Target minimum direct gap: a search through crystals that contain germanium

Calculations with RPBE in GPAW were run on 15 crystals that contain germanium, one at a time, to find one whose minimum direct gap reached 0.694 eV within 0.100 eV. Geometry: relaxed with PBE prior to the calculations recorded here. The mean atomic mass of each candidate was already known:

```
candidate	mean atomic mass (u)
GeO2 (P3_221)	34.9
Si3Ge3N8 (R3)	29.6
Si3GeO8 (C2)	23.7
GeSnO4 (Cmmm)	42.6
Ge3N4 (P6_3/m)	39.1
Zr2HfGeSe8 (P-42m)	88.8
ZrGeO4 (Pmn2_1)	38.0
Ge2Bi2Te5 (Cm)	133.5
SiGe2 (P3m1)	57.8
Sc2Ge3Te3Se3 (C2/m)	84.3
HfTiGe2O6 (Pmm2)	46.8
SiGe (R-3m)	50.4
GeSe2 (I-42d)	76.9
SiGeN2O (P2_1)	28.9
GeO2 (Pbcn)	34.9
```

Guide for the choice: in earlier results for crystals that contain germanium, those with a higher mean atomic mass mostly had a smaller minimum direct gap. The search began with Si3Ge3N8. Result: 2.979 eV. To bring the value down toward the target, a higher mean atomic mass was tried: GeSe2, at 76.9 u, which gave 1.850 eV. A straight line through the last two results put the target at a mean atomic mass of about 125.3 u. Of those left, Ge2Bi2Te5 came nearest (133.5 u) and gave 0.384 eV. Too low, so a crystal with a lower mean atomic mass was taken next: Zr2HfGeSe8 (mean atomic mass 88.8 u). It gave 0.400 eV. The last result was below the target. Next was Sc2Ge3Te3Se3, chosen for its lower mean atomic mass of 84.3 u, and it gave 0.595 eV. That matched the target of 0.694 eV within the tolerance, and the search among crystals stopped here.